Calculations with PBEsol, carried out in VASP, are used to find the pressure at which Na3SbAs2Cl2 (Fmm2) has a volume per atom of 20.310 Å³, to within 0.200 Å³. At settings other than 0, 1.5, 3, 4.5 and 6 GPa, no runs could be done.

A first run is made at 0 GPa. It gives 23.594 Å³. It is known that pressure lowers the volume per atom. With the current value too high, the search therefore moves to 1.5 GPa, where the result is 22.377 Å³. By a linear estimate based on the last two runs, the target lies at about 4.0 GPa. The next run is therefore at 4.5 GPa, with the result 20.735 Å³. Since the result moved toward the target without reaching it, the next run is made further on, at 6 GPa. It yields 20.184 Å³. Since this value satisfies the tolerance, the search terminates after four runs. By interpolation between the runs, the setting that gives exactly 20.310 Å³ is about 5.66 GPa.